**Which of the films that contain fluorine has the wanted ionisation energy**

We seek, among 9 films that contain fluorine, a crystal whose ionisation energy is 5.86 eV, to within 0.30 eV. Candidates are calculated one after another with r2SCAN in the unnamed code. Earlier calculations give the band gap of every candidate. These values are collected in the following table.

```
candidate	crystal structure	film	band gap (eV)
CaZnBiF(100)	P4/nmm	4.2 Å	0.4
SrF2(110)	fluorite	10.2 Å	6.3
KNaY2F8(11-20)	–	8 Å, Na at the surface	7.3
Li2TiF6(001)	P4_2/mnm	4.5 Å	5.2
Sr2NF(001)	Fd-3m	13.2 Å	1.2
Sr10Br2N5F3(001)	–	13 Å, Br at the surface	1.4
KCaCO3F(11-20)	P-6m2	7.7 Å	4.6
RbSbF6(11-20)	R-3	15.5 Å	6.2
KAlF4(100)	–	7 Å, F at the surface	7.5
```

Among films that contain fluorine, a larger band gap has mostly gone with a higher ionisation energy in earlier results. The search uses this to choose among the candidates. The search starts with Sr2NF(001). The result is 2.53 eV. The next candidate, KCaCO3F(11-20), has a larger band gap of 4.6 eV, since the last result was too low. It gives 5.97 eV. This meets the target of 5.86 eV within the tolerance. The crystal sought has been found after two runs.